Exercise: screening crystals of four elements for a chosen band gap

Among 8 crystals of four elements, which one has a band gap of 3.970 eV, within 0.200 eV? I find out with vdW-DF calculations in SIESTA 5.4.2, one crystal at a time. The crystal structures come from an earlier relaxation with r2SCAN+rVV10.

The following table gives the known mean atomic mass of every candidate.

| candidate | structure | mean atomic mass (u) |
|---|---|---|
| GeSnPb2F8 | P4mm | 63.14 |
| CrCoS2Br2 | P2_1/m | 55.81 |
| Sn2Te2SeS | P3m1 | 100.61 |
| Re2Te2SeS | P3m1 | 123.11 |
| Sr2GeSnF8 | P4mm | 43.21 |
| Ca2GeSnF8 | P4mm | 35.29 |
| Mo2Te2SeS | P3m1 | 93.02 |
| W2Te2SeS | P3m1 | 122.32 |

For crystals of four elements, a higher mean atomic mass has mostly gone with a smaller band gap in earlier results, and this guides my choice.

1. Starting with CrCoS2Br2, I find 0.000 eV.
2. Since the value is too low, I move to Ca2GeSnF8, whose mean atomic mass is lower at 35.29 u. The result is 3.957 eV.

This is the crystal I was looking for, so the search ends after two runs.